### Finding the biaxial strain in the (0001) plane that gives Ga3InSe2S2 (P3m1) a chosen density

Our question concerns Ga3InSe2S2 (P3m1): which biaxial strain in the (0001) plane yields a density of 4.48 g/cm³ within 0.01 g/cm³? We proceed by running PBE+D3(BJ) calculations in GPAW. Since calculations could be done at 0, +1, +2 and +3 % only, the question must be answered among these values.

Starting at 0 %, we find 4.67 g/cm³.

+2 % is the next choice: the value is too high, and stretching a crystal usually lowers its density. It yields 4.54 g/cm³.

From a straight line through the two latest points, the target should lie at roughly +2.9 %. A run at +3 %, the nearest setting to this, yields 4.48 g/cm³.

The result is therefore acceptable and no further runs are needed.